**Screening films that contain indium for a crystal with a given ionisation energy**

Using PBE+D3(BJ) in CP2K, we compute the ionisation energy of 10 films that contain indium one by one until a candidate reaches 5.6 eV within 0.1 eV. The crystal structures come from a prior relaxation with PBEsol.

The table below gives the band gap of every candidate from earlier calculations.

| candidate | crystal structure | film | band gap (eV) |
|---|---|---|---|
| Al2InP3(010) | Imm2 | 11.9 Å | 1.124 |
| InTe(010) | C2/m | 4.5 Å | 0.784 |
| Ga2InAs3(100) | Imm2 | 6.1 Å | 0.292 |
| AlGaInAs3(11-20) | P3m1 | 4.1 Å | 1.700 |
| Ga2InN3(100) | Cmc2_1 | 9.9 Å | 1.275 |
| GaInP2(110) | Pmn2_1 | 10.7 Å | 1.208 |
| AlInP2(010) | Cm | 6.0 Å | 1.270 |
| AlGa3In2N6(10-10) | P31m | 9.9 Å | 1.251 |
| Ga2InAs2P(11-20) | P3m1 | 8.1 Å | 1.126 |
| In2Si2O7(110) | C2/m | 5.2 Å | 2.061 |

In earlier results for films that contain indium, crystals with a larger band gap mostly show a higher ionisation energy. The search relies on this trend.

Our first calculation, for AlGa3In2N6(10-10), gives 5.4 eV. This is too low, so we turn to a crystal with a larger band gap: Ga2InN3(100), with a band gap of 1.275 eV, gives 6.1 eV. To bring the value down, we move to AlInP2(010), which has a smaller band gap (1.270 eV). Its result is 5.6 eV. The crystal thus meets the target of 5.6 eV, and no further candidate is needed.